**Volume per atom of BP (zinc blende) as a function of share of P replaced by Sb**

The aim was to find the share of P replaced by Sb at which the volume per atom of BP (zinc blende) reached 15.9 Å³, within 0.3 Å³. This was answered with PBE+D3(BJ) calculations in GPAW. Runs were possible only at the following settings: 0, 25, 50, 75 and 100 %.

At 0 %, the first run gave 11.5 Å³. With the first run already at the end of the available settings and its result too low, only one side was left to search. The run at 25 % followed and gave 12.8 Å³.

The last two runs, joined by a straight line, met the target near 85 %. The next run used 75 %, as near as was available, and gave 15.9 Å³. That met the target of 15.9 Å³ within the tolerance, so the search stopped.